# Adjustment of biaxial strain in the (001) plane to reach the required volume per atom of La2Co3 (Cmce)

The task was to find the biaxial strain in the (001) plane at which the volume per atom of La2Co3 (Cmce) reached 18.800 Å³, within 0.020 Å³. This was determined with PET-OMat-S calculations in UPET 0.3.1. The calculations could be set up at -2, -1, 0, +1 and +2 % and at no other settings.

The first run, at 0 %, gave 19.053 Å³. Because stretching a crystal usually gives it more volume, and because the value so far was too high, the search continued with -1 %. This run gave 18.941 Å³. A straight line through the last two runs reached the target at about -2.3 %. The nearest available setting was -2 %, which gave 18.812 Å³. This satisfied the target value, 18.800 Å³, within the tolerance. The search was stopped after three runs.